We look for a mean nearest-neighbour distance of 2.549 Å, within 0.020 Å, among 9 crystals that contain copper. Each candidate gets its own r2SCAN calculation in VASP.

Already known for all candidates is the mean atomic mass, listed here:

\begin{tabular}{lr}
\hline
candidate & mean atomic mass (u) \\
\hline
InCu (WC type) & 89 \\
GaCuS2 (Ama2) & 49 \\
La2CuO4 (Cmce) & 58 \\
LiCu2Ge (Heusler) & 52 \\
CaCuPt4 (Cmmm) & 147 \\
Zn3CuO4 (Cm) & 40 \\
Co2CuAg (P-6m2) & 72 \\
CuAg3Au2Sn6 (R-3) & 124 \\
AlCu (CsCl type) & 45 \\
\hline
\end{tabular}

Among crystals that contain copper, those with a higher mean atomic mass mostly have a larger mean nearest-neighbour distance. We use this trend to choose the next candidate. The first candidate is CuAg3Au2Sn6. Its mean nearest-neighbour distance comes out at 2.738 Å. Too high. Next comes InCu, whose mean atomic mass is lower at 89 u. Its result is 2.749 Å. Contrary to the rule of thumb, InCu moved the result away from the target. The mean atomic mass does not account for everything. More candidates follow. Since the result is too high, the next choice is La2CuO4, with a lower mean atomic mass of 58 u. The calculation gives 2.149 Å. A straight line through the last two results puts the target at a mean atomic mass of about 79 u. Of the remaining candidates, Co2CuAg comes nearest, at 72 u. It gives 2.564 Å. Its result lies within the tolerance of the target value, 2.549 Å. This crystal is the one sought.